This search runs through 11 crystals of four elements to find a mean nearest-neighbour distance of 2.70 Å, allowing 0.03 Å. Calculations with PET-OMat-S in UPET are done for one crystal at a time.

For all candidates, the mean atomic mass is known in advance. The values are as follows.

| candidate | mean atomic mass (u) |
|---|---|
| Cd4Hg2Se5S (P3m1) | 106.48 |
| Ga2In3Sb4As (R3m) | 104.59 |
| Zr2NbCN2 (P3m1) | 52.56 |
| Ti4Pb2O9F2 (C2/m) | 46.34 |
| Si2GeSnO8 (P3m1) | 31.29 |
| TaCr2WN2 (P4mm) | 82.80 |
| ZrMn2SnO6 (R3) | 41.58 |
| MnPdBiSb (P3m1) | 123.02 |
| Ga3InAsP3 (Cm) | 61.48 |
| Ca2MgCdPd (Imm2) | 64.66 |
| IrRuGePb (P4mm) | 143.28 |

For crystals of four elements, earlier results indicate that the mean nearest-neighbour distance is mostly larger where the mean atomic mass is higher. This serves as a guide. The calculation for Zr2NbCN2, the first candidate, yields 2.26 Å. Since the value is too low, the search moves to a higher mean atomic mass. TaCr2WN2, with 82.80 u, gives 2.08 Å. The value for TaCr2WN2 went against the rule of thumb, away from the target. This shows that the mean atomic mass does not account for everything. The search carries on. To raise the value, a candidate with a higher mean atomic mass is taken: IrRuGePb, at 143.28 u. The result is 2.71 Å. The result matches the target of 2.70 Å within the tolerance. This crystal is the one looked for.